## Screening of crystals of space group P4/mmm for a prescribed formation energy

Among 12 crystals of space group P4/mmm, one with a formation energy of -0.442 eV/atom within 0.100 eV/atom is searched for. Each candidate is calculated in turn with PBEsol using Quantum ESPRESSO. For each candidate, the mean nearest-neighbour distance from previous calculations is shown in the table below.

| candidate | mean nearest-neighbour distance (Å) |
|---|---|
| Cu2ClF | 2.23 |
| Al2TeS | 2.76 |
| CdPbS2 | 2.83 |
| Ba2NbFeO6 | 2.14 |
| GaCo6PdN2 | 2.00 |
| CdPbTe2 | 3.11 |
| Sr2VCrO6 | 2.05 |
| ZnNiAg2 | 2.72 |
| La2ScFeO6 | 2.08 |
| BaCaTi2O6 | 2.10 |
| Ba2TiPbO6 | 2.18 |
| CoPtW6 | 2.72 |

Among crystals of space group P4/mmm, a larger mean nearest-neighbour distance has mostly been found together with a higher formation energy in earlier calculations, and the search is guided accordingly.

A formation energy of -3.211 eV/atom is obtained for BaCaTi2O6, the first candidate. This is too low, so a crystal with a larger mean nearest-neighbour distance is taken next: CdPbS2, with 2.83 Å. It gives -0.487 eV/atom. This crystal is therefore the one that was sought, and the search ends.